We calculate the effective electron mass of 14 crystals that contain aluminium one by one with LDA in CP2K 2026.2 until one reaches 0.069 mₑ within 0.010 mₑ. Earlier calculations give the minimum direct gap for each candidate, as the table lists.

```json
[
  {"candidate": "GaAlN2", "structure": "P-4m2", "minimum direct gap (eV)": 3.03},
  {"candidate": "Al2InSb2As", "structure": "Cm", "minimum direct gap (eV)": 0.65},
  {"candidate": "GaAlSb2", "structure": "Cm", "minimum direct gap (eV)": 0.44},
  {"candidate": "Al3GaP4", "structure": "P-43m", "minimum direct gap (eV)": 1.50},
  {"candidate": "MgAl2Se2S2", "structure": "R-3m", "minimum direct gap (eV)": 2.13},
  {"candidate": "AlSbO3", "structure": "P4mm", "minimum direct gap (eV)": 1.84},
  {"candidate": "Al4SbAs3", "structure": "R3m", "minimum direct gap (eV)": 0.86},
  {"candidate": "AlB3P2N2", "structure": "P-6m2", "minimum direct gap (eV)": 0.56},
  {"candidate": "Al5BiSb4", "structure": "R3m", "minimum direct gap (eV)": 1.16},
  {"candidate": "Al4As3P", "structure": "Amm2", "minimum direct gap (eV)": 1.41},
  {"candidate": "Al2Cd2Se5", "structure": "P-3m1", "minimum direct gap (eV)": 0.30},
  {"candidate": "ScAlCu2O4", "structure": "P-3m1", "minimum direct gap (eV)": 2.15},
  {"candidate": "AlBiO3", "structure": "I4/mcm", "minimum direct gap (eV)": 1.47},
  {"candidate": "AlGa2In2As5", "structure": "Cm", "minimum direct gap (eV)": 0.30}
]
```

For crystals that contain aluminium, earlier results show that the effective electron mass mostly rises with the minimum direct gap, with a larger minimum direct gap giving a larger effective electron mass. This steers the search.

The search begins with AlSbO3. Its effective electron mass is 0.309 mₑ.

The last value lies above the target, so the next candidate needs a smaller minimum direct gap. We choose Al2InSb2As (0.65 eV), which gives 0.069 mₑ.

The result identifies this crystal as the one sought, which completes the search.